The task is to find, among 10 crystals of three elements, a crystal whose effective electron mass is 0.48 mₑ, allowing a deviation of 0.02 mₑ. We calculate the candidates one after another with GLLB-SC in GPAW. The crystal structures used here had previously been relaxed with PBEsol.

For each candidate, the band gap is known from earlier calculations and is shown below.

```
candidate,band gap (eV)
Ba3CdF8 (Pm-3m),8.83
Si5PbN8 (F-43m),3.60
Al2GaAs3 (P3m1),1.87
ScGaO3 (C2/m),6.33
AlInO3 (R3),4.72
CdHgS2 (Pmn2_1),1.12
RbBiS2 (R-3m),2.73
In2AsP (P3m1),0.67
Si2SnO6 (C2),6.43
TaAsO4 (Cmmm),1.90
```

Within crystals of three elements, earlier results show that the effective electron mass is mostly larger when the band gap is larger. This observation guides the choice that follows.

1. The first candidate is Al2GaAs3, with a calculated effective electron mass of 0.10 mₑ.
2. We are below the target, so we look for a larger band gap. The choice falls on ScGaO3, with 6.33 eV, which gives 0.47 mₑ.

Since the value lies within the tolerance, this is the crystal we set out to find. In total the search required two runs.